Picking one of the crystals of space group P2/m by its formation energy

Our question: which of 12 crystals of space group P2/m has a formation energy of −2.918 eV/atom, within 0.100 eV/atom? We calculate the formation energy for one candidate at a time, with SevenNet-l3i5 in SevenNet. Each candidate's mean nearest-neighbour distance is known from earlier calculations. The table lists them.

```
candidate   mean nearest-neighbour distance (Å)
Al6CoCu4Rh                                2.489
FeCoNiPt                                  2.554
HfTi2N3                                   2.162
ZrVMo2                                    2.654
NaZnO4                                    1.688
GaCd4CuO6                                 2.122
TiRu3O8                                   1.960
CoNi4Ru3                                  2.527
TaNb2In                                   2.824
LuYF6                                     2.225
ZrCrAgS4                                  2.499
MnCoB8                                    1.779
```

For crystals of space group P2/m, past results show a trend. When the mean nearest-neighbour distance is larger, the formation energy is mostly higher as well. We let this guide the search. First up: LuYF6. We get a formation energy of −4.143 eV/atom. With the result below the target, the search moved to CoNi4Ru3, whose mean nearest-neighbour distance is larger at 2.527 Å, and obtained 0.129 eV/atom. Since the value exceeds the target, the next candidate should have a smaller mean nearest-neighbour distance. This is Al6CoCu4Rh, at 2.489 Å, which yields −0.339 eV/atom. The search is over, and it found no match. Keep in mind what the rule told us. The wanted mean nearest-neighbour distance lies between 2.225 Å and 2.489 Å. Every untried candidate falls outside this range. For reference, LuYF6 gave the closest result, −4.143 eV/atom.